## Selecting one of the crystals of space group Amm2 by its Debye temperature

Goal: a Debye temperature of 592.80 K, within 10.00 K. Candidates: 13 crystals of space group Amm2. Method: r2SCAN in the unnamed code, one candidate per run.

From earlier calculations, the volume per atom of each candidate is known:

| candidate | volume per atom (Å³) |
|---|---|
| MgTa2O6 | 17.02 |
| GaIn3As2P2 | 25.64 |
| ZrTiAl4O10 | 10.64 |
| WMoO6 | 14.10 |
| Ta2MoCN2 | 11.34 |
| ScTaPb2O6 | 13.82 |
| MgZnGe4O10 | 10.62 |
| Zn3CdSeS3 | 21.73 |
| Zr2TeSe | 22.14 |
| GaIn3P4 | 24.34 |
| W2SiGe3 | 14.64 |
| W2Si3Ge | 13.82 |
| Zr3Ta5N8 | 11.07 |

Earlier results for crystals of space group Amm2 show that a larger volume per atom mostly goes with a lower Debye temperature. This guides the choice. First candidate: W2SiGe3. Result: 511.97 K. The result is below the target. Next: a crystal with a smaller volume per atom, namely Ta2MoCN2 (11.34 Å³). Result: 580.12 K. A straight line through the last two results puts the target at a volume per atom of about 10.73 Å³. Of the remaining candidates, ZrTiAl4O10 comes nearest (10.64 Å³). It gives 713.82 K. Above the target. Next candidate: Zr3Ta5N8, with a larger volume per atom of 11.07 Å³. Result: 587.72 K. The result is within the tolerance of the target. We have found the crystal.